VASP calculations with r2SCAN guide the search. The target is a mean nearest-neighbour distance of 1.856 Å for TiO2 (Pnma), within 0.001 Å. We vary the thickness of a film with (001) faces. We restrict the search to the settings we can compute, which are 4.5, 9, 13.5 and 18 Å.

The first run, at 18 Å, gives 1.838 Å. With the first run placed at the extreme end of the range and its result too low, the search could only move in one direction. 13.5 Å was therefore tried next, giving 1.840 Å. The direction is right, the step too short. At 9 Å the result is 1.845 Å. The last step goes the right way but not far enough. We move on to 4.5 Å. It gives 1.855 Å. This meets the target of 1.856 Å. The search ends.

The table below gives the runs in the sequence they were made.

| thickness (Å) | mean nearest-neighbour distance (Å) |
|---|---|
| 18 | 1.838 |
| 13.5 | 1.840 |
| 9 | 1.845 |
| 4.5 | 1.855 |